## Minimum optical phonon frequency across crystals of space group R3m and choice of a crystal with the wanted value

Here the question is which of 13 crystals of space group R3m reaches a minimum optical phonon frequency of 108.64 cm⁻¹ within 4.00 cm⁻¹, answered by calculating one candidate at a time with PET-OMat-S in UPET 0.3.1.

The bulk modulus of each candidate, known from earlier calculations, is listed in the following table.

| candidate | bulk modulus (GPa) |
|---|---|
| YAlN2 | 127.4 |
| ScAlAs2 | 57.4 |
| VSi4C5 | 202.8 |
| GaIn2B2P5 | 79.5 |
| HfVCN | 247.1 |
| Al2B3As5 | 91.0 |
| AlIn4As3P2 | 54.3 |
| MnHgTe2 | 34.9 |
| Y2Pt2SiTe | 87.3 |
| Li3Hf2Ir3B | 147.2 |
| Y3Sc3AlN7 | 174.4 |
| Ge4SnTe4S | 29.8 |
| Mg3HgTe3Se | 35.9 |

The choice of candidates was guided by earlier results for crystals of space group R3m, in which those with a higher bulk modulus mostly show a higher minimum optical phonon frequency.

For Y3Sc3AlN7, the first candidate, the result is 71.71 cm⁻¹.

Since the value is below the target, the next choice is HfVCN, whose bulk modulus is higher at 247.1 GPa. The result is 136.84 cm⁻¹.

Next, VSi4C5 is chosen, since its bulk modulus of 202.8 GPa lies nearest to 215.6 GPa, where a straight line through the last two results meets the target. It gives 111.11 cm⁻¹.

This matches 108.64 cm⁻¹ within the tolerance, and the search ends with this crystal.